**Finding the right biaxial strain in the (001) plane for the longitudinal speed of sound of CaS (rock salt)**

In this part we want to find the biaxial strain in the (001) plane at which the longitudinal speed of sound of CaS (rock salt) reaches 6.53 km/s, within 0.02 km/s. To answer this we ran calculations with PBEsol in Quantum ESPRESSO 7.5. Only the settings 0, +0.8, +1.6 and +2.4 % were possible for the runs.

The first run, at +2.4 %, gives 6.32 km/s. The value from the first run, at the extreme setting, was too low. With only one direction left to go, we moved on to +1.6 %. This run gave 6.43 km/s.

From a straight line through the last two runs we expect the target at about +0.87 %. The nearest setting is +0.8 %, giving 6.53 km/s. The result at +0.8 %, 6.53 km/s, is within the tolerance, so +0.8 % is our answer. The search took three runs.